Calculations with PBE in CP2K 2026.2, one candidate at a time, are used to find which of 12 crystals that contain lanthanum has a degree of spin polarisation near the Fermi level of 35 %, allowing 3 %. All values refer to crystal structures that were relaxed beforehand with PBEsol.

The table below lists the mean atomic mass of each candidate, which is already known.

```
candidate           mean atomic mass (u)
LaMnZn2 (P4/mmm)                   81.15
LaCrAsO (P4/nmm)                   70.46
La2ScVO6 (P4/mmm)                  46.97
La2TiCoS6 (Fm-3m)                  57.70
La2AlRuO6 (R-3)                    50.19
La2NiSnO6 (P4/mmm)                 55.12
La2TiVS6 (Fm-3m)                   56.90
La2GaRuO6 (P4/mmm)                 54.46
La2AlRuO6 (Fm-3m)                  50.19
La2CoO4 (I4/mmm)                   57.25
La2TiGaO6 (P4/mmm)                 49.14
La2ScRuO6 (I4/m)                   51.98
```

Past results for crystals that contain lanthanum suggest that a higher mean atomic mass mostly comes with a lower degree of spin polarisation near the Fermi level. The search leans on that tendency when picking candidates. For La2ScVO6, the first crystal tried, the result is 95 %. The value lies above the target. A higher mean atomic mass is needed, and LaCrAsO, with 70.46 u, gives 34 %. The result sits close enough to the target to settle the matter, and the search ends with this crystal after two runs.